A search among crystals that contain arsenic for a prescribed minimum direct gap

From a pool of 12 crystals that contain arsenic, one candidate at a time is calculated with revPBE in PySCF 2.15.1, with the goal of finding a minimum direct gap of 0.77 eV to within 0.07 eV. Prior to these calculations, all structures were relaxed using PBEsol.

The mean atomic mass, already known for every candidate, is listed below.

| candidate | structure | mean atomic mass (u) |
|---|---|---|
| BAs | zinc blende | 43 |
| CdAs2 | I4_122 | 87 |
| B3SbAs2 | P3m1 | 51 |
| Al2SbAs | P3m1 | 63 |
| In2AsP | R3m | 84 |
| Tl3AsS3 | R3m | 112 |
| Al2GaAs3 | P3m1 | 58 |
| Al3As2P | P3m1 | 44 |
| Al3Ga3AsP5 | P3m1 | 43 |
| GaAlAs2 | R3m | 62 |
| Bi3AsS3 | R3m | 114 |
| B3BiAs2 | P3m1 | 65 |

Earlier results for crystals that contain arsenic indicate that those with a higher mean atomic mass mostly have a smaller minimum direct gap, and this trend guides the choice of candidates.

The first candidate, B3SbAs2, gives a minimum direct gap of 1.64 eV.

The result is above the target, so In2AsP, with a higher mean atomic mass of 84 u, is calculated next and gives 0.15 eV.

A linear estimate based on the two latest results gives a mean atomic mass of about 70 u. The closest remaining crystal, B3BiAs2 (65 u), yields 0.79 eV.

The target is reproduced within the tolerance, and this crystal is accordingly selected.